Question: at which biaxial strain in its plane does the effective hole mass of GeSnTe2 (single layer) reach 0.11 mₑ, within 0.01 mₑ? Calculations with GLLB-SC in GPAW 26.7.0 are used to answer it. Structural relaxation was done in advance, with PBEsol. The available settings are restricted to 0, +1, +2 and +4 %.

Run 1 is made at 0 %. Result: 0.09 mₑ. The first run used the outermost setting and gave a value that is too low. Only settings on one side remain, so the next run uses +1 %. It gives 0.11 mₑ. With this result inside the tolerance of the target, the search is complete.